The question is which of 13 crystals of three elements has a band gap within 0.100 eV of 1.130 eV. AM05 calculations in SIESTA are done for one candidate at a time. All structures used here had previously been relaxed with PBEsol. For all candidates the mean atomic mass is known in advance. The values are:

| candidate | structure | mean atomic mass (u) |
|---|---|---|
| TiRu2W | P4/mmm | 108.46 |
| Ta2NbC3 | I4/mmm | 81.81 |
| MgMnSb2 | P4/nmm | 80.69 |
| PdPtGe2 | Pmn2_1 | 111.69 |
| Cs2Pd3Se4 | Fddd | 100.11 |
| GaAlSb2 | P3m1 | 85.06 |
| Rh2W2C | R-3m | 117.10 |
| ZrHfO4 | R-3m | 55.62 |
| TaW2Mo | P2/m | 161.15 |
| MgZn2O3 | P6_3mc | 33.84 |
| ScBiO3 | Pnma | 60.39 |
| HfGeO4 | Pmmn | 52.52 |
| GaAlP2 | P3m1 | 39.66 |

The choice was guided by earlier results for crystals of three elements, in which a higher mean atomic mass mostly comes with a smaller band gap. The first calculation is for Ta2NbC3 and gives 0.000 eV. Because the result is too low, HfGeO4 is calculated next, as its mean atomic mass of 52.52 u is lower. It gives 1.085 eV. This crystal is therefore the one that was looked for.